There are 11 crystals that contain oxygen to choose from. We look for one with a longitudinal speed of sound of 5.53 km/s, within 0.10 km/s. The longitudinal speed of sound is calculated with MACE-MPA-0 in MACE 0.3.16, one candidate at a time. The following table gives the known mean atomic mass of every candidate.

```
candidate	structure	mean atomic mass (u)
Ba4S3O	Pm-3m	82.7
BaSr2Ti3O9	P-3m1	40.0
La2ScGaO6	Fm-3m	48.8
ZrWBi2O8	C2	68.4
Re3MoO12	Pmmm	52.9
MgZn4CdO6	Cm	41.2
Zn5CdO6	P3m1	44.6
ZnCdGe2O4	Cm	48.4
ZnSiO3	Cm	28.3
LuScSiGeO7	P1	39.3
LaLu2AlO6	Pmn2_1	61.2
```

Earlier results for crystals that contain oxygen show a trend. Those with a higher mean atomic mass mostly have a lower longitudinal speed of sound. We use this to choose the next candidate. The first candidate is Zn5CdO6. Its longitudinal speed of sound comes out as 5.36 km/s. We are below the target. Next is BaSr2Ti3O9, with a lower mean atomic mass of 40.0 u. Its result is 7.72 km/s. Draw a straight line through the last two points. It meets the target at a mean atomic mass of about 44.3 u. We take MgZn4CdO6, with 41.2 u, which gives 5.54 km/s. This crystal meets the tolerance. The search ends after three runs.